Question: which of these 9 crystals with the rock-salt structure that contain selenium reaches a Fermi velocity of 6.9 ×10⁵ m/s, within 0.2 ×10⁵ m/s? I answer it by calculating candidates one by one with LDA in GPAW 26.7.0. The table below shows the mean nearest-neighbour distance for every candidate, taken from earlier calculations.

| candidate | mean nearest-neighbour distance (Å) |
|---|---|
| CdSe | 2.78 |
| ZnSe | 2.60 |
| YSe | 2.82 |
| LaSe | 2.99 |
| ScSe | 2.67 |
| MnSe | 2.55 |
| GaSe | 2.69 |
| HgSe | 2.81 |
| CoSe | 2.40 |

Earlier results for crystals with the rock-salt structure that contain selenium show that those with a larger mean nearest-neighbour distance mostly have a higher Fermi velocity. I use this to choose the next candidate.

1. I begin with GaSe and get a Fermi velocity of 10.5 ×10⁵ m/s.
2. Too high. I move to a smaller mean nearest-neighbour distance and choose CoSe (2.40 Å), which gives 4.1 ×10⁵ m/s.
3. Linear estimate: a mean nearest-neighbour distance of about 2.53 Å. Among the remaining crystals MnSe is closest, with 2.55 Å, and I find 5.4 ×10⁵ m/s.
4. I draw a straight line through the last two results. It meets the target at a mean nearest-neighbour distance near 2.72 Å, so I take ScSe, with 2.67 Å, and get 6.9 ×10⁵ m/s.

The result is within the tolerance, so this is the crystal I wanted.